Si (diamond): finding the thickness of a hydrogen-capped film with (001) faces that gives a chosen ionisation energy

This search looks for the thickness of a hydrogen-capped film with (001) faces that brings the ionisation energy of Si (diamond) to 5.335 eV, with a tolerance of 0.030 eV, using optB88-vdW calculations run in CP2K. The geometries were taken from an earlier relaxation with PBE. The available settings for this search are 5.5, 9.6, 13.7 and 17.8 Å, so the answer has to be taken from these alone.

At 13.7 Å, the starting point, the result is 5.137 eV.

The value is below the target. Since one run alone does not indicate the direction, we try 5.5 Å, which gives 5.590 eV.

The target lies between the results at 5.5 Å and 13.7 Å, so the next run is at 9.6 Å, between them. It gives 5.314 eV.

Since this matches the target of 5.335 eV within the tolerance, no further runs are needed.